The aim was to find which of 11 films with (100) faces that contain tin had a surface energy of 0.919 J/m², within 0.050 J/m². The surface energy was calculated for one candidate at a time with PET-OMat-S in UPET.

Each candidate's mean nearest-neighbour distance, known from previous calculations, is shown in the table below.

| candidate | crystal structure | film | mean nearest-neighbour distance (Å) |
|---|---|---|---|
| SnO2(100) | rutile | 11.9 Å | 2.0651 |
| GeSnO4(100) | Pmn2_1 | 9.3 Å | 1.9116 |
| Cu3Sn(100) | Pmmn | 4.3 Å | 2.6046 |
| SnPbSe2(100) | P4/nmm | 8.7 Å | 2.8566 |
| NiRuSiSn(100) | Pmn2_1 | 3.7 Å | 2.3855 |
| ScSnSe2I(100) | I-4m2 | 4.5 Å | 2.6388 |
| Cu2AgSn(100) | Ama2 | 6.7 Å | 2.6610 |
| Ni2CuSn(100) | Ama2 | 8.5 Å | 2.5536 |
| NiPdSn2(100) | Pmn2_1 | 3.9 Å | 2.5500 |
| PbSnS2(100) | C2/m | 8.2 Å | 2.6758 |
| Ni3Sn(100) | Pmmn | 8.4 Å | 2.5600 |

The candidates were ordered using earlier results for films with (100) faces that contain tin: in those, a larger mean nearest-neighbour distance mostly meant a lower surface energy. First, ScSnSe2I(100) was calculated: 0.164 J/m². This was too low, so a crystal with a smaller mean nearest-neighbour distance came next: SnO2(100), whose mean nearest-neighbour distance was 2.0651 Å. It gave 1.109 J/m². Being too high, the result pointed to a larger mean nearest-neighbour distance. NiRuSiSn(100) (2.3855 Å) was calculated next and gave 1.236 J/m². With NiRuSiSn(100), the result moved away from the target despite its mean nearest-neighbour distance. The rule of thumb did not hold here, and the search went on. Since the value exceeded the target, Ni3Sn(100), with its larger mean nearest-neighbour distance of 2.5600 Å, was taken next, giving 1.395 J/m². Against the rule of thumb, Ni3Sn(100) took the result further from the target. The mean nearest-neighbour distance was clearly not the only factor, and the search continued. Since the value exceeded the target, Cu3Sn(100), with its larger mean nearest-neighbour distance of 2.6046 Å, was taken next, giving 0.967 J/m². That result was within the tolerance, and the search among the crystals ended with this one.